This search goes through 12 crystals that contain lead, calculating the effective electron mass of each in turn with PBE in GPAW, until one reaches 0.12 mₑ within 0.03 mₑ.

Each candidate's band gap, known from earlier calculations, is shown in the table.

```
candidate	structure	band gap (eV)
CsPbI3	cubic perovskite	1.4
SnPb2Se4	Ama2	1.3
CaPb3Se4	Pm-3m	0.4
CdPbTeSe	Pmm2	0.5
Si4GePbN8	I-4	1.7
TlPbI3	cubic perovskite	1.4
CaTiSnPbO6	I-4	2.5
ZrSnPb2O6	P4mm	2.2
HfSi2PbN4O2	P1	1.5
HgPbSe2	P3m1	0.4
Pb2SeS	P-4m2	0.5
Rb4PbCl6	R-3c	4.3
```

Earlier results for crystals that contain lead show that those with a larger band gap mostly have a larger effective electron mass. This guides the choice.

Starting with SnPb2Se4 gives 0.46 mₑ. Above target, so the search moves to a smaller band gap: CdPbTeSe at 0.5 eV gives 0.28 mₑ. Since the result exceeds the target, CaPb3Se4 follows, with a smaller band gap of 0.4 eV, and yields 0.12 mₑ. That matches the target of 0.12 mₑ, so this is the crystal the search was looking for. Total: three runs.